**Dependence of the band gap of Nb2O5 (Pmm2) on biaxial strain in the (010) plane**

This section determines the biaxial strain in the (010) plane at which the band gap of Nb2O5 (Pmm2) equals 1.316 eV to within 0.002 eV, using PBE calculations in CP2K. The calculations were performed on structures relaxed beforehand with PBEsol. The available runs are restricted to -1.6, -0.8, 0, +0.8 and +1.6 %, and no intermediate settings can be computed.

A first calculation at 0 % gives 1.296 eV.

The value falls short of the target. Since one run does not indicate the direction of change, a second calculation is made at -0.8 %. It gives 1.271 eV.

A straight line through the last two runs reaches the target at about +0.64 %. The nearest available setting, +0.8 %, gives 1.311 eV.

The value moved towards the target but not far enough. Continuing in the same direction, the run at +1.6 % gives 1.323 eV.

Between +0.8 % and +1.6 %, two neighbouring settings, the result passes through the target value of 1.316 eV, yet neither setting gives a result within the tolerance. +0.8 % is the closer of the two, with 1.311 eV. By linear interpolation, the target would be reached at about +1.13 %.